For BeCl2 (Ibam), the question is which share of Cl replaced by Se gives a lattice parameter a of 5.1404 Å, with a tolerance of 0.0060 Å. The runs use r2SCAN+D3(BJ) in VASP 6.6.1. Calculations are available only at 0, 5, 12.5 and 25 %.

At 25 %, the first calculation gives 5.0306 Å.

At the first setting, which lies at the edge of the range, the value was too low. The search continues on the only side left, with 12.5 %, and the result is 5.0697 Å.

The direction was right, but the step was too short. A run at 5 %, further along, gives 5.1200 Å.

Drawing a straight line through the last two results puts the target near 2.0 %. The run is made at 0 %, the nearest available setting, and gives 5.1439 Å.

Since the value is now within the tolerance, no further runs are needed. The search took four runs in all.